Using Quantum ESPRESSO 7.5 with rVV10, we determine the biaxial strain in the (001) plane at which the minimum direct gap of TiCoSb (half-Heusler) comes to 1.53 eV, allowing a tolerance of 0.01 eV. Runs are limited to -1.2, 0, +1.2 and +2.4 %, and no intermediate settings are available.

A first calculation is made at 0 % and gives 1.67 eV. Because this is above the target and one run cannot show the trend, a second run at -1.2 % is needed. It yields 1.68 eV. Since the last step moved away from the target, the next setting is +1.2 %, in the opposite direction. The result is 1.62 eV. The change was in the right direction but too small, so we move further to +2.4 % and obtain 1.53 eV. The target value is thus reached within the tolerance, and the search ends at this point.

The runs described above are listed in the table below in the order in which they were carried out.

| strain (%) | minimum direct gap (eV) |
|---|---|
| 0 | 1.67 |
| -1.2 | 1.68 |
| 1.2 | 1.62 |
| 2.4 | 1.53 |